The question taken up next concerns HfTi3O8 (Pm): which biaxial strain in the (001) plane gives it an effective electron mass of 2.4 mₑ, to within 0.1 mₑ? It is settled by calculations with SCAN in VASP 6.6.1. The crystal structures had been relaxed beforehand with PBEsol. Calculations are available at -2, -1, 0, +1 and +2 % and at no other settings.

The search opens with a run at 0 %, which gives 1.7 mₑ. The value falls short of the target, but one run alone does not reveal which way the setting should change. A second run at -2 % gives 2.3 mₑ. Since this falls within the tolerance, the search is complete.